The aim was to find the biaxial strain in the (10-10) plane that brings the Fermi velocity of MnTe (wurtzite) to 1.39 ×10⁵ m/s, within 0.01 ×10⁵ m/s. The calculations used PBEsol in VASP 6.6.1. No setting other than -2, -1, 0, +1 and +2 % is accessible to the calculations.

A first calculation at 0 % yielded 1.33 ×10⁵ m/s. The value was too low, but one run cannot show the direction. We therefore ran a second calculation at -2 % and obtained 1.44 ×10⁵ m/s.

From the last two runs, a linear estimate puts the target at about -1.1 %. The run at the nearest setting, -1 %, yielded 1.39 ×10⁵ m/s. This meets the tolerance. In total, the search required three runs.